Biaxial strain in the (11-20) plane and the density of Hf2CN (R-3m): locating a target value

We want the density of Hf2CN (R-3m) to be 12.813 g/cm³, within 0.030 g/cm³. The question is which biaxial strain in the (11-20) plane gives this. Calculations with PBE in CP2K answer it. Calculations are available only at 0, +1, +2 and +3 %.

First, a run at 0 %. This gives 13.210 g/cm³.

The value so far is too high. We know that stretching a crystal usually lowers its density. So the next setting is +2 %, on the side this points to. It gives 12.819 g/cm³.

The target of 12.813 g/cm³ is reached within the tolerance. The search ends after two runs.